### A target formation energy and where to find it among crystals that contain germanium

Among 13 crystals that contain germanium, one is sought whose formation energy is -0.402 eV/atom within 0.070 eV/atom. Calculations with MACE-MPA-0 in MACE are run on one candidate after another. For reference, the table below gives the volume per atom of the candidates, taken from earlier calculations.

<table>
<tr><th>candidate</th><th>volume per atom (Å³)</th></tr>
<tr><td>Si2GeSn (P3m1)</td><td>24.75</td></tr>
<tr><td>Zn4Ge3SnO12 (Cm)</td><td>15.43</td></tr>
<tr><td>CoNiPd2Ge2 (P-6m2)</td><td>13.41</td></tr>
<tr><td>SiGeC2O8 (P1)</td><td>12.94</td></tr>
<tr><td>Ge3Sn3N8 (P-6)</td><td>14.70</td></tr>
<tr><td>Ni4Ru4Si5Ge3 (Pm)</td><td>13.58</td></tr>
<tr><td>Si4Ge5Sn (R3m)</td><td>23.11</td></tr>
<tr><td>Ta2SiGe (Pmmm)</td><td>16.34</td></tr>
<tr><td>SiGeSn2S8 (Cmm2)</td><td>21.72</td></tr>
<tr><td>MnCu2GeS4 (Pmn2_1)</td><td>19.39</td></tr>
<tr><td>CdAu2GeTe4 (Amm2)</td><td>33.33</td></tr>
<tr><td>ZrGeTe4 (Cmc2_1)</td><td>33.15</td></tr>
<tr><td>Si2GeSnO8 (Imm2)</td><td>9.59</td></tr>
</table>

For crystals that contain germanium, the volume per atom and the formation energy have mostly risen together in earlier results. So we pick candidates with that in mind.

First up is Zn4Ge3SnO12, with a formation energy of -1.647 eV/atom.

That is too low, so next is a crystal with a larger volume per atom. This is Si4Ge5Sn, at 23.11 Å³, and it gives 0.060 eV/atom.

Drawing a straight line through the last two results, the target should lie near a volume per atom of 21.03 Å³. The closest remaining candidate is SiGeSn2S8 (21.72 Å³), which gave -0.146 eV/atom.

Since the result is too high, we turn to MnCu2GeS4, which has a smaller volume per atom (19.39 Å³). It gives -0.425 eV/atom.

This is the one. No further candidates are needed.